# Screening crystals that contain titanium for a target density

Target: a density of 6.7 g/cm³, within 0.2 g/cm³, among 13 crystals that contain titanium. Each candidate is calculated in turn using PET-OMAD-S in UPET.

Known values of mean atomic mass for all candidates are as follows.

```
candidate   structure  mean atomic mass (u)
HfTi2TaSi4         Pm                    71
Hf3TiO8         P-4m2                    59
Ti2BeRu        P4/mmm                    51
HfTiCN           R-3m                    63
Ba2TiSnO6      P4/mmm                    54
LiTi2BiO6          R3                    41
TiNbN          Pmn2_1                    52
ScTi             Pmma                    46
TiNbSiC           R3m                    45
TiAl6W         P4/mmm                    49
ZrTiNbN3         P3m1                    46
HfTiGe2          Cmmm                    93
TiNbGe2          Cmmm                    72
```

The choice is guided by earlier results for crystals that contain titanium: where the mean atomic mass is higher, the density is mostly higher too.

1. First comes Ti2BeRu. Its density is 6.3 g/cm³.
2. That is too low. The next candidate has a higher mean atomic mass: Ba2TiSnO6 (54 u), which gives 6.7 g/cm³.

That matches the target of 6.7 g/cm³ within the tolerance, so this is the crystal looked for, found after two runs.